Question: which of 8 crystals of space group Pnma has a band gap of 4.23 eV, within 0.10 eV? The band gap is calculated for one candidate at a time with PBEsol+D3(BJ) in GPAW 26.7.0. Relaxation of the crystal structures had been carried out with PBE beforehand. The mean atomic mass of every candidate is already known and is listed below.

| candidate | mean atomic mass (u) |
|---|---|
| CaCO3 | 20.0 |
| BiSbSe3 | 113.5 |
| Bi2Se3 | 131.0 |
| KNaTe | 63.2 |
| BiSeCl | 107.8 |
| SrI2 | 113.8 |
| Bi2Te3 | 160.2 |
| CsI3 | 128.4 |

For crystals of space group Pnma, earlier results link a higher mean atomic mass to a smaller band gap in most cases. The choice of candidates follows that trend.

First up is CaCO3, at 4.69 eV.

Next, BiSeCl, picked for its higher mean atomic mass of 107.8 u because the last value was too high. It returns 1.43 eV.

That is too low, so a crystal with a lower mean atomic mass is next: KNaTe, with a mean atomic mass of 63.2 u. It gives 1.87 eV.

Search status: closed without a match. Based on the results so far and the rule guiding the search, the wanted crystal should have a mean atomic mass between 20.0 u and 63.2 u. None of the untried candidates falls in that range. The closest result was that of CaCO3, at 4.69 eV.